## Screening single layers for a target effective hole mass

In this exercise we look among 10 single layers for one with an effective hole mass of 0.915 mₑ, within 0.100 mₑ. The effective hole mass is calculated for one candidate at a time with PBEsol in GPAW. All calculations start from structures that were relaxed with r2SCAN+D3(BJ) in a previous step.

For every candidate the band gap is known from earlier calculations, and the table below summarises these values.

| candidate | band gap (eV) |
|---|---|
| Pt2SnSe4S2 | 1.705 |
| MoTeSe | 1.268 |
| BiTeCl | 1.753 |
| Mo4Se7S | 1.467 |
| MoSe2 | 1.452 |
| GaInTeSe | 1.620 |
| BiSbTeSe2 | 0.830 |
| Hf3SeS5 | 1.085 |
| HfS2 | 1.148 |
| GaInS2 | 1.909 |

Since earlier results for single layers show that those with a larger band gap mostly have a larger effective hole mass, we let the band gap guide our choice. We begin the search with Hf3SeS5, obtaining an effective hole mass of 0.234 mₑ. Because the value is below the target, we look for a larger band gap and take MoTeSe (1.268 eV). Its result is 0.773 mₑ. That falls short of the target, so we move to MoSe2, which has a larger band gap of 1.452 eV. The calculation gives 0.608 mₑ. Contrary to the rule of thumb, MoSe2 takes us further from the target. Clearly the band gap does not decide everything, and the search goes on. Since we are below the target, the next candidate should have a larger band gap. We choose Mo4Se7S, whose band gap is 1.467 eV, and get 0.607 mₑ. The rule of thumb fails for Mo4Se7S, whose result lies further from the target than before. The band gap alone does not settle the matter, and we carry on. Because the value is below the target, we look for a larger band gap and take Pt2SnSe4S2 (1.705 eV). Its result is 0.954 mₑ. This matches the target of 0.915 mₑ, so the search stops after five runs.